Searching crystals of four elements for one with the wanted effective electron mass

I went looking among 15 crystals of four elements for one with an effective electron mass of 0.307 mₑ (tolerance 0.030 mₑ), running CP2K 2026.2 with PBEsol on one candidate after another. The crystal structures I started from were relaxed with HSE06. Here is the band gap for each candidate, taken from earlier calculations:

| candidate | structure | band gap (eV) |
|---|---|---|
| Ba3Zr2TiO9 | P-3m1 | 2.457 |
| LuYAl2O6 | P4/mmm | 2.874 |
| Cd4SiGeO8 | P2/m | 0.740 |
| LuAl2BiO6 | P4/mmm | 2.666 |
| Ba3Zr2HfO9 | P-3m1 | 3.179 |
| RbK2Nb3O9 | P3m1 | 2.549 |
| ZnCd4Te4Se | I-4m2 | 0.505 |
| Rb2KNb3O9 | P3m1 | 2.652 |
| SrAlGaSe4 | P4/nbm | 1.670 |
| SiGe2Sn3N8 | Cm | 0.885 |
| Si2GeSn3N8 | Cm | 1.276 |
| HfCd4SiO8 | P2/m | 1.062 |
| Zn2GeSnO6 | R3 | 1.832 |
| Cd4SiSnO8 | P2/m | 0.549 |
| Ba3Zr2PbO9 | P-3m1 | 3.051 |

I chose with one rule in mind: for crystals of four elements, earlier results show the band gap and the effective electron mass mostly rise together, so a larger band gap points to a larger effective electron mass. The first crystal I calculated was Ba3Zr2TiO9, which gave 0.553 mₑ. The result exceeded the target, and a candidate with a smaller band gap was chosen, SrAlGaSe4 at 1.670 eV. This gave 0.319 mₑ. So this one fits, and I did not need to look further.